Finding a crystal with a set density among crystals of space group C2

Which of 12 crystals of space group C2 had a density of 3.71 g/cm³, within 0.10 g/cm³? We calculated one candidate after another with PET-OMat-S in UPET 0.3.1. The mean atomic mass was already known for each candidate and is listed below.

| candidate | mean atomic mass (u) |
|---|---|
| CsCrP2Se7 | 72.7 |
| Sn9Pb | 127.6 |
| YSc3Al2N6 | 30.1 |
| Si3GeC2 | 30.2 |
| ZrNiSi2Ge2 | 58.6 |
| In4NiAuSn4 | 119.0 |
| CsRb3Ga4S8 | 57.8 |
| Al3Ga3In2As8 | 69.9 |
| Si6Ge5C | 45.3 |
| Cu3PSe2S2 | 55.5 |
| In2Cu2SeS3 | 66.5 |
| Ga5As2P3 | 59.1 |

In earlier results for crystals of space group C2, the density was mostly higher when the mean atomic mass was higher. The candidates were chosen with this in mind. The search began with In4NiAuSn4, at 8.10 g/cm³. Since the result was too high, we chose Si3GeC2, with a lower mean atomic mass of 30.2 u. It gave 3.69 g/cm³. The target of 3.71 g/cm³ was met by Si3GeC2, which gave 3.69 g/cm³.